At which pressure does the lattice parameter a of V (bcc) reach 2.9474 Å, within 0.0040 Å? We answer this with r2SCAN calculations in the unnamed plane-wave code. Runs can be carried out at 0, 4, 8, 12 and 16 GPa but not in between or beyond these settings.

The search begins at 0 GPa, with a result of 2.9834 Å.

It is well established that pressure usually shortens the lattice parameters. With the current value too high, the sensible next choice is 8 GPa, and it yields 2.9454 Å.

That is within the tolerance, so the search stops here.

An interpolation between the runs places the exact value of 2.9474 Å at roughly 7.58 GPa.